The task is to find, among 8 crystals of four elements, one with a longitudinal speed of sound of 7.076 km/s ± 0.100 km/s. Candidates are calculated one after another with r2SCAN in the unnamed plane-wave code.

The table below summarises the volume per atom for each candidate, taken from earlier calculations.

| candidate | structure | volume per atom (Å³) |
|---|---|---|
| Zn3Si2GeP6 | C2 | 19.19 |
| Ga2Ag2TeSe3 | Fmm2 | 26.19 |
| V4Fe4BiSb3 | P-43m | 16.14 |
| Al4SbAs2P | P-42m | 23.79 |
| Ta2NbVC2 | P3m1 | 13.17 |
| Ca2AlAgTe4 | I-42m | 37.25 |
| TaNbCN | Pmm2 | 11.14 |
| NbVCS | R3m | 12.77 |

Among crystals of four elements, a larger volume per atom has mostly gone together with a lower longitudinal speed of sound in earlier results. The search uses this as a guide. Starting with NbVCS, the calculated longitudinal speed of sound is 6.854 km/s. Because the last result falls short of the target, TaNbCN is taken next for its smaller volume per atom of 11.14 Å³. Its result is 7.130 km/s. This crystal is the one that was looked for, so the search ends here.